Searching crystals of space group P2/m for a target mean nearest-neighbour distance

Which of 8 crystals of space group P2/m has a mean nearest-neighbour distance of 2.0793 Å, within 0.0200 Å? Candidates are calculated one at a time with r2SCAN in VASP 6.6.1. Already available for every candidate is the mean atomic mass, listed here.

| candidate | mean atomic mass (u) |
|---|---|
| Si5C | 25.41 |
| Zr2HfTiN4 | 58.10 |
| Al8CoNi4Ag | 44.10 |
| PtSnTe4 | 137.36 |
| Y6ScInN8 | 50.33 |
| Mg3CdF8 | 28.11 |
| PtSnS4 | 73.67 |
| PtSnSe4 | 104.95 |

Earlier results for crystals of space group P2/m show that those with a higher mean atomic mass mostly have a larger mean nearest-neighbour distance. This guides the choice among the candidates.

For Al8CoNi4Ag, the first candidate, the calculated mean nearest-neighbour distance is 2.4146 Å. Above target, so the next pick is Si5C, whose mean atomic mass, 25.41 u, is lower. Result: 2.0865 Å. Close enough to 2.0793 Å. This crystal is the one, found after two runs.